Finding the strain along [100] under uniaxial stress at which CuAg (P4/mmm) reaches a target volume per atom

The aim of this numerical experiment is to find the strain along [100] under uniaxial stress at which the volume per atom of CuAg (P4/mmm) reaches 14.043 Å³, within 0.004 Å³, using PET-OMAD-S calculations in UPET 0.3.1. Only the settings -2, -1, 0, +1 and +2 % are admissible in the runs, which means that the search proceeds over these values alone.

At 0 %, the starting point of the search, the result is 14.020 Å³. As the current result is too low and stretching a crystal usually gives it more volume, the search continues on the side this indicates, with +1 %. That run gives 14.035 Å³. From a straight line through the last two points, the target should lie at about +1.5 %. The closest setting that can be used is +2 %, which yields 14.045 Å³. With this value inside the tolerance, the search is complete after three runs.

The runs described above are listed in the table below in the order in which they were carried out.

```
strain (%)  volume per atom (Å³)
0                         14.020
1                         14.035
2                         14.045
```